Matching a target maximum instantaneous d-shell moment within crystals of two elements

Question: which of 9 crystals of two elements has a maximum instantaneous d-shell moment of 1.340 μB, within 0.030 μB? The maximum instantaneous d-shell moment is calculated with PBEsol+DMFT in w2dynamics, one candidate at a time. The geometries used here were relaxed with r2SCAN beforehand. DMFT describes the paramagnet at 600 K.

Earlier calculations already provide the maximum lasting d-shell moments of the candidates, shown here:

```
candidate             max. lasting moment of a d shell (μB)
PdGe (zinc blende)                                      0.0
NbNi (Pmma)                                             0.2
Al2Ru (antifluorite)                                    0.1
In3Rh2 (P-3m1)                                          0.1
MnAg3 (Cu3Au type)                                      3.9
CoSi (NiAs type)                                        0.1
Ni3Si (Cu3Au type)                                      0.1
RuSi2 (P4/mmm)                                          0.1
Co7Pt (Fm-3m)                                           1.1
```

For crystals of two elements, earlier results suggest that the maximum instantaneous d-shell moment is mostly larger where the maximum lasting d-shell moment is larger, so the choice follows the maximum lasting d-shell moment.

First candidate: PdGe, with a maximum instantaneous d-shell moment of 0.778 μB. Since the result falls short of the target, the next candidate is chosen with a larger maximum lasting d-shell moment. This is Co7Pt, with a maximum lasting d-shell moment of 1.1 μB, and its calculation yields 1.724 μB. This is too high. The next candidate should have a smaller maximum lasting d-shell moment. NbNi, at 0.2 μB, gives 1.758 μB. The result for NbNi moved away from the target, against the rule of thumb, so maximum lasting d-shell moment is not all that counts. The search goes on. To come down, the next choice is Al2Ru, whose maximum lasting d-shell moment of 0.1 μB is smaller. It gives 1.341 μB. That matches the target of 1.340 μB, so this is the crystal sought, found after four runs.